# The pressure at which Ru (hcp) reaches a target Debye temperature

At which pressure does the Debye temperature of Ru (hcp) come to 582.32 K, within 1.00 K? We determine this with PBEsol in VASP. Only the settings 0, 3, 6 and 9 GPa are open to calculation.

The search begins at 0 GPa, where the result is 575.10 K. A first result below the target at the outermost setting leaves only one direction open. The search therefore turns to 3 GPa and finds 582.45 K. This is close enough to the target of 582.32 K, which ends the search after two runs. Between the runs, the value of exactly 582.32 K corresponds to about 2.95 GPa.